Among 12 crystals that contain nickel, one is sought whose maximum atomic spin moment equals 2.922 μB to within 0.100 μB. Calculations with PW91 in SIESTA are made for a single candidate at a time. The crystal structures were relaxed beforehand with PBE, a different method from the one used for the values here.

The candidates and their density of states near the Fermi level, as obtained in earlier calculations, are tabulated below.

```
candidate  structure  DOS within 0.2 eV of the Fermi level (states/eV per atom)
La2NiS4       I4/mmm                                                      0.670
Ni3Pd          Fm-3m                                                      1.593
MnCoNi2         Pmmm                                                      0.806
Mn6NiIrN2      Fm-3m                                                      0.912
MgZnFeNi        Pmm2                                                      0.555
MnInNiSn       F-43m                                                      0.428
FeCoNiPd        Pmmm                                                      0.774
MnAlNiSn       F-43m                                                      0.616
MnNi2Sb      Heusler                                                      0.578
MnGaNiSn       F-43m                                                      0.417
NiPt            R-3m                                                      1.529
MnNiGeSn       F-43m                                                      0.782
```

Previous results show a tendency, within crystals that contain nickel, for a higher density of states near the Fermi level to go with a smaller maximum atomic spin moment. This informs the order in which candidates are examined.

The first candidate is MnNi2Sb, whose maximum atomic spin moment comes out at 3.638 μB.

Since the result is above the target, MnNiGeSn is chosen next for its higher density of states near the Fermi level of 0.782 states/eV per atom. Its result is 4.007 μB.

MnNiGeSn does not follow the expected trend: its result is further from the target. The density of states near the Fermi level alone is therefore not a reliable guide, and the search carries on. With the value above the target, a candidate with a higher density of states near the Fermi level is needed, and Mn6NiIrN2 (0.912 states/eV per atom) gives 2.904 μB.

This crystal is therefore the one being looked for.